The question is which of 10 crystals of three elements reaches a minimum direct gap of 4.25 eV, within 0.10 eV. Each candidate is calculated in turn, with WC in GPAW 26.7.0. The crystal structures were relaxed beforehand with PBEsol, a different method. Each candidate's mean atomic mass is already available:

```
candidate         mean atomic mass (u)
Ca2PI (R-3m)                        60
MgCd2Se3 (I-4m2)                    81
AlBiO3 (P4mm)                       57
Si2GeO6 (C222)                      25
Ag5AsS4 (Cmc2_1)                    74
ScAlO3 (C2/m)                       24
Ge3SnO8 (C2)                        39
NbAlF8 (Amm2)                       27
Al2GaAs3 (P3m1)                     58
Al2GaSb3 (P3m1)                     81
```

Earlier data on crystals of three elements: mean atomic mass and minimum direct gap mostly move in opposite directions. So a higher mean atomic mass points to a smaller minimum direct gap. This guides the selection.

The first candidate, MgCd2Se3, gives 1.04 eV.

Too low. So the next candidate has a lower mean atomic mass. This is NbAlF8, at 27 u. Result: 4.31 eV.

This is the crystal we were looking for. No further candidate is needed.